For Si6SnPb (R3m), which biaxial strain in the (0001) plane gives a density of 4.32 g/cm³ within 0.01 g/cm³? Calculations with optB88-vdW in CP2K decide. Given: calculations can be carried out at -1.5, -1, -0.5 and 0 % and at no intermediate or further setting.

First result, at 0 %, is 4.22 g/cm³. The value so far is too low. Since stretching a crystal usually lowers its density, the next setting is −0.5 %, on the side this indicates. It gives 4.25 g/cm³.

The linear estimate is about −1.67 %, and the nearest setting available is −1.5 %. It gives 4.32 g/cm³. This is close enough to the target, and the search ends here after three runs.

The runs, in order of execution:

| strain (%) | density (g/cm³) |
|---|---|
| 0 | 4.22 |
| −0.5 | 4.25 |
| −1.5 | 4.32 |